### How the strain along [11-20] under uniaxial stress can be chosen to give MgH2O2 (P-3m1) a set transverse strain

The question for MgH2O2 (P-3m1) is this: at which strain along [11-20] under uniaxial stress does its transverse strain come to 0.22 %, within 0.02 %? Calculations with PBE+rVV10L in VASP will tell us. The only settings at which we can run the calculation are -1, -0.5, +0.5 and +1 %.

The search opens with a run at +1 %, which gives -0.21 %.

So far the result is too low. Physics tells us that a crystal that is stretched in one direction usually shrinks across it, and following that hint we move to +0.5 %, where the value comes out at -0.10 %.

A linear estimate from the last two runs places the target near -0.95 %. The nearest setting we can use is -1 %, and there the calculation gives 0.21 %.

The run at -1 % gives 0.21 %, which meets the target, so we stop here after three runs.

All of the runs described above appear in the table below, which keeps them in the order in which they were made.

\begin{tabular}{lr}
\hline
strain (\%) & transverse strain (\%) \\
\hline
1 & -0.21 \\
0.5 & -0.10 \\
-1 & 0.21 \\
\hline
\end{tabular}